The aim was to find the biaxial strain in its plane that brings the minimum direct gap of TiSn2S6 (single layer) to 0.846 eV, within a tolerance of 0.006 eV, on the basis of LDA calculations carried out in VASP 6.6.1. Runs can be carried out only at -1.5, -0.75, 0, +0.75 and +1.5 %, with no intermediate settings.

Starting at 0 %, we obtain 0.833 eV.

The result lies below the target. Because the direction of change is not yet known, a second run at +0.75 % was performed, which gives 0.862 eV.

Neither 0 % nor +0.75 %, which are adjacent among the available settings, brings the result within the tolerance, even though the target of 0.846 eV lies between their results. The closest is 0 %, with 0.833 eV. On a straight line between the two results, the target would be reached at about +0.34 %.